# Finding a crystal with a chosen elastic constant C33 among crystals that contain germanium

The target is an elastic constant C33 of 221.1 GPa, within 10.0 GPa, among 12 crystals that contain germanium. Calculations with PET-OMat-S in UPET were done for one candidate at a time. The volume per atom of each candidate is already known from earlier calculations and is listed in the table below.

| candidate | volume per atom (Å³) |
|---|---|
| Co2NiPtSi2Ge2 (P4mm) | 13.1 |
| Ir2SiGe (P4/mmm) | 14.5 |
| Co3Ni3RuGe (R3) | 11.9 |
| Pt4SiGe (P4/mmm) | 16.4 |
| SrZnCuGe2 (I-4m2) | 19.7 |
| Ni2RuGe6 (P-3m1) | 16.2 |
| SrMoGeO6 (P312) | 13.8 |
| Hf2V2SiGe (P4mm) | 16.3 |
| Hf3Co3SiGe2 (P-6) | 15.0 |
| Si3GeC4 (P3m1) | 10.9 |
| Mn4GeS8 (F-43m) | 16.4 |
| Si3GePbC5 (R3m) | 12.3 |

The choice of candidates was guided by earlier results for crystals that contain germanium, in which a larger volume per atom is mostly accompanied by a lower elastic constant C33.

For the first candidate, Hf2V2SiGe, the elastic constant C33 is 301.6 GPa. Since the result is too high, I moved to Pt4SiGe, whose volume per atom is larger at 16.4 Å³, and this gives 219.3 GPa. As this falls within the tolerance, this crystal is the one sought, and no further crystals were examined.